Matching a target effective hole mass within crystals of four elements

This search covers 9 crystals of four elements. It looks for an effective hole mass of 0.203 mₑ, within 0.050 mₑ. Each run is a PBE calculation in CP2K 2026.2 for a single candidate. Each crystal structure was first relaxed with PBEsol. The present values were calculated afterwards.

Known values of the band gap from earlier calculations are listed for all candidates.

```
candidate	structure	band gap (eV)
LaSc2BiO6	R3	2.954
ZrSiGe2O6	Pmm2	1.726
RbY2CuS4	Cmcm	0.913
AlGaB2N4	Cm	4.015
AlGa3In2N6	P1	1.388
Li2TaNbO6	P4/m	2.064
SrZr2PbO6	I-42m	3.390
Y4AlGaAs6	P3m1	0.564
Li4YNbN4	P2/m	1.050
```

Among crystals of four elements, a larger band gap mostly goes with a larger effective hole mass. Earlier results show this. The search uses it as a guide.

The first candidate is RbY2CuS4. Its effective hole mass comes out as 0.674 mₑ. The value lies above the target. So the next candidate should have a smaller band gap. Y4AlGaAs6 is chosen, at 0.564 eV. Its result is 0.212 mₑ. This crystal is the one sought. The search ends after two runs.